This search looks among 14 films that contain silicon for an ionisation energy of 4.48 eV, within 0.10 eV, calculating one candidate at a time with PBEsol in VASP.

Each candidate's band gap, known from earlier calculations, is given in the following table.

| candidate | crystal structure | film | band gap (eV) |
|---|---|---|---|
| CeFeSi(100) | P4/nmm | 4.0 Å | 0.2 |
| Si3Sn(11-20) | R3m | 4.0 Å, H-capped | 2.0 |
| SiGe(110) | zinc blende | 11.7 Å, H-capped | 0.9 |
| MgSiO3(001) | C2/m | 22.1 Å | 2.8 |
| Si7C(11-20) | R3m | 3.7 Å | 0.7 |
| TiSiN2O(010) | Cc | 5.8 Å | 2.0 |
| KAgSiO3(001) | C2/c | 10.0 Å | 2.1 |
| SiGe3(10-10) | P6_3mc | 13.7 Å, H-capped | 0.6 |
| SiGe3Sn2(11-20) | P3m1 | 4.2 Å, H-capped | 1.7 |
| SiGeO4(001) | P2_1/c | 7.0 Å | 2.9 |
| MgSiN2(010) | Pna2_1 | 12.9 Å | 3.0 |
| Si7Sn(010) | Cmm2 | 14.3 Å, H-capped | 0.3 |
| ZnSiO3(11-20) | R3m | 11.0 Å | 2.6 |
| ZnSiP2(11-20) | R3m | 7.6 Å | 0.5 |

The choice is guided by earlier results for films that contain silicon: those with a larger band gap mostly have a higher ionisation energy.

1. TiSiN2O(010) is the first candidate. Its ionisation energy is 5.27 eV.
2. Since the result is too high, SiGe(110) is chosen for its smaller band gap (0.9 eV). It gives 4.43 eV.

This is within the tolerance of the target, so this crystal is the one sought.